## CdTe (zinc blende): the volume per atom as a function of the biaxial strain in the (111) plane

The aim is to find the biaxial strain in the (111) plane at which CdTe (zinc blende) has a volume per atom of 34.644 Å³, to within 0.080 Å³. Each run uses PET-MAD-S 1.6+D3(BJ) in UPET 0.3.1. The accessible settings are limited to 0, +1, +2 and +3 %.

A first calculation at 0 % yields 34.488 Å³. It is established that stretching a crystal usually gives it more volume. With the value so far too low, the search continues at +1 %. The result is 34.874 Å³. The results for 0 % and +1 %, two neighbouring settings, enclose the target of 34.644 Å³, yet neither is within the tolerance. No setting is found. The best available is 0 %, with 34.488 Å³. Linear interpolation between the two suggests about +0.4 %.